At which strain along [0001] under uniaxial stress does WN2 (P6_3/mmc) reach a band gap of 1.509 eV, to within 0.020 eV? This is settled by MS2 calculations run in GPAW 26.7.0. Structures were relaxed beforehand with PBE. Available settings for the runs: -2.4, -1.2, 0, +1.2 and +2.4 %, and no others.

At +1.2 %, the first calculation returns 1.195 eV. Below target so far. To find out which way to go, the next run is at +2.4 % and gives 1.059 eV. From the last two runs, a linear estimate gives roughly −1.6 %. The closest setting that can be run is −1.2 %, and it yields 1.420 eV. A straight line through the last two runs reaches the target near −2.1 %. The nearest available setting is −2.4 %, which gives 1.498 eV. Close enough to 1.509 eV. Done after four runs.

All runs described above are listed below in the order they were made.

```
strain (%)  band gap (eV)
1.2                 1.195
2.4                 1.059
−1.2                1.420
−2.4                1.498
```